ScAuGe (P6_3mc): reaching a target mean nearest-neighbour distance by varying the pressure

For ScAuGe (P6_3mc), we look for the pressure that brings the mean nearest-neighbour distance to 2.6442 Å, allowing a tolerance of 0.0030 Å. Each run is a PBEsol calculation in GPAW. For this question, results are available only for 0, 2.5, 5 and 10 GPa.

We start with 10 GPa and obtain 2.6061 Å.
The result is too low. Physics helps with the next choice here: pressure usually brings the atoms closer together. Following this, we move to 5 GPa, which gives 2.6317 Å.
A straight line through the last two runs reaches the target at about 2.6 GPa. The nearest setting available is 2.5 GPa, which gives 2.6463 Å.
That lies close enough to the target of 2.6442 Å, and the search is complete after three runs.